### Zn3CdTeSeS2 (Cm): finding the biaxial strain in the (001) plane that gives a chosen density

We seek the biaxial strain in the (001) plane at which the density of Zn3CdTeSeS2 (Cm) comes to 4.966 g/cm³, within 0.004 g/cm³. Each run is a calculation with Stillinger-Weber in LAMMPS 22 Jul 2025. Calculations can be run only at the settings 0, +0.5, +1 and +1.5 %.

The first run, at +1.5 %, gives 4.936 g/cm³. The value so far is too low. It is known that stretching a crystal usually lowers its density. The next setting is therefore +0.5 %, on the side this points to. It gives 4.993 g/cm³.

The last two runs define a straight line. It meets the target at roughly +0.97 %, so the next run is at +1 %. The value is 4.964 g/cm³. This lies within the tolerance. The search ends here.